The question is which of 14 crystals that contain phosphorus has a mean nearest-neighbour distance of 2.5928 Å, within 0.0400 Å. I calculated the mean nearest-neighbour distance with LDA in CP2K, one candidate at a time.

These are the candidates, along with their mean atomic mass, which is already known:

| candidate | structure | mean atomic mass (u) |
|---|---|---|
| In5AsP3N | R3m | 75.60 |
| Al2InBP4 | R3m | 37.94 |
| Al2SbP | P4/mmm | 51.67 |
| AlGa4In3P8 | Pm | 56.13 |
| In4BAsP4 | Imm2 | 66.89 |
| Bi4PIO4 | C2/m | 105.78 |
| Al3GaAs3P | R3m | 50.80 |
| In5As4P | R3m | 90.48 |
| InB7PN7 | Imm2 | 19.97 |
| AlIn3P4 | Amm2 | 61.92 |
| In2AsP | Pmn2_1 | 83.88 |
| In4AsP3 | P-43m | 78.39 |
| CdAsP | I2_12_12_1 | 72.77 |
| B4PN3 | P-6m2 | 14.53 |

Looking at earlier results for crystals that contain phosphorus, those with a higher mean atomic mass tend to have a larger mean nearest-neighbour distance. I used that to pick candidates.

First up: AlGa4In3P8, with a mean nearest-neighbour distance of 2.3728 Å. Since the result is below the target, I picked a crystal with a higher mean atomic mass, In5AsP3N with 75.60 u, and got 2.4215 Å. That's below the target. Next is In5As4P, whose mean atomic mass is higher at 90.48 u, and it gives 2.5899 Å. It's within the tolerance, so this is the one. Total: three runs.